For ZrTeSe (single layer), the biaxial strain in its plane that gives a mean nearest-neighbour distance of 2.720 Å, within 0.001 Å, is sought with LDA calculations in CP2K 2026.2. The search is limited to runs at -2, -1, 0, +1 and +2 %.

Starting at +2 % gives 2.733 Å. Because stretching a crystal usually moves its atoms apart, a value that is too high points to 0 %. That setting gives 2.720 Å. This is within tolerance of the target, 2.720 Å, and the search ends after two runs.